**Screening crystals of four elements by volume per atom**

The task is to find, among 13 crystals of four elements, one with a volume per atom of 12.63 Å³ within 0.60 Å³. Candidates are calculated one after another using PET-MAD-S 1.6 in UPET. For every candidate, the mean atomic mass is already known and is given in the following table.

| candidate | mean atomic mass (u) |
|---|---|
| Cs2Cd2Br3Cl3 (R-3m) | 83.7 |
| Al12SbAs8P3 (Cm) | 47.4 |
| LaZnAgAs2 (P3m1) | 92.4 |
| NaLaTi2O6 (I-42m) | 35.4 |
| Zn3Bi2S2Cl8 (C2/m) | 64.1 |
| GaIn2SbAs2 (I4mm) | 95.2 |
| Si5GeSn2C4 (Pm) | 41.5 |
| SrTa2NbC6 (Cm) | 61.4 |
| TiCu4GeS6 (Cm) | 47.3 |
| Al4Ga4SbN7 (Pm) | 37.9 |
| Al3InSb2P2 (Cm) | 62.7 |
| Zn2Al3InO8 (R-3m) | 32.5 |
| AlB2AsP2 (P3m1) | 30.9 |

To guide the choice, we rely on earlier results for crystals of four elements: where the mean atomic mass is higher, the volume per atom is mostly larger as well.

For Si5GeSn2C4, the first candidate, the calculated volume per atom is 15.00 Å³. The result is above the target, so we move to a crystal with a lower mean atomic mass. We choose Zn2Al3InO8 (32.5 u), which gives 10.21 Å³. The last two results, joined by a straight line, point to a mean atomic mass near 37.0 u. We therefore try Al4Ga4SbN7 (37.9 u), the nearest remaining candidate, and obtain 12.97 Å³. That is within the tolerance, so the search ends here after three runs.